**A crystal with a set change in volume per atom among platinum-doped crystals**

Goal: find among 10 platinum-doped crystals one with a change in volume per atom of 0.9 % within 0.1 %. Candidates are calculated one after another using PET-OMAD-S in UPET.

The following table gives the distance to the site's neighbours of each candidate. All values come from earlier calculations.

```
candidate   crystal structure                      defect  mean distance to neighbours (Å)
NiRuGe2                Pmn2_1  Pt-doped, cell of 32 atoms                             2.51
IrRu                     R-3m  Pt-doped, cell of 32 atoms                             2.71
TlBiSeS                   R3m  Pt-doped, cell of 28 atoms                             2.74
Co2NiS4                spinel  Pt-doped, cell of 28 atoms                             2.35
SrPd2As2               P4/mmm  Pt-doped, cell of 30 atoms                             2.56
Cu                        fcc  Pt-doped, cell of 27 atoms                             2.57
In4CuAg                  I422  Pt-doped, cell of 24 atoms                             2.80
Ag                        fcc  Pt-doped, cell of 27 atoms                             2.85
Cr3Ir                   Pm-3n  Pt-doped, cell of 32 atoms                             2.59
CaAl8Au4Si               P4mm  Pt-doped, cell of 28 atoms                             2.48
```

Among platinum-doped crystals, a larger distance to the site's neighbours mostly goes with a smaller change in volume per atom. This is known from earlier results. The search uses it to pick candidates.

Candidate 1 is Pt-doped Co2NiS4. The calculated change in volume per atom is 2.3 %. Too high. So the next pick has a larger distance to the site's neighbours. Pt-doped NiRuGe2, with 2.51 Å, gives 0.9 %. This crystal fits. The search is complete after two runs.